The strain along [11-20] under uniaxial stress at which the density of Ti5Al2C3 (R-3m) comes to 4.243 g/cm³, within 0.004 g/cm³, is sought. Calculations were performed with HSE06 in the unnamed plane-wave code. No settings other than -1, 0, +1 and +2 % were considered in the calculations.

The value obtained in the first run, at 0 %, is 4.213 g/cm³.

The next run used -1 %, which gave 4.241 g/cm³. This setting was chosen on the side indicated by physics, since stretching a crystal usually lowers its density and the preceding value was too low.

This value lies within the tolerance, so the search was concluded after two runs.